We seek, among 8 crystals that contain arsenic, a crystal whose melting point equals 606.05 K to within 10.00 K, calculating the melting point of each candidate in turn with VASP using PBEsol. A machine-learned potential gave a first melting point, which was then corrected to PBEsol.

Earlier calculations provide the bulk modulus for every candidate, as summarised below.

```
candidate    structure  bulk modulus (GPa)
TiAs         NiAs type               127.0
CdSiAs2          I-42d                67.2
CdGeAs2          I-42d                60.8
ZnGeAs2          I-42d                68.4
ZnSnAs2          I-42d                61.1
InAs       zinc blende                55.6
ZnSiAs2          I-42d                75.2
CdSnAs2          I-42d                54.9
```

For crystals that contain arsenic, earlier results show that the bulk modulus and the melting point mostly rise together, with a higher bulk modulus usually coinciding with a higher melting point, and the search made use of this.

Calculated first, ZnSiAs2 has a melting point of 1049.19 K.

The value lies above the target, which points to a candidate whose bulk modulus is lower. For InAs, with 55.6 GPa, the result is 901.70 K.

Because the last value is too high, CdSnAs2 is chosen next for its lower bulk modulus of 54.9 GPa, yielding 611.94 K.

This crystal is therefore the one that was sought, and the search ended there.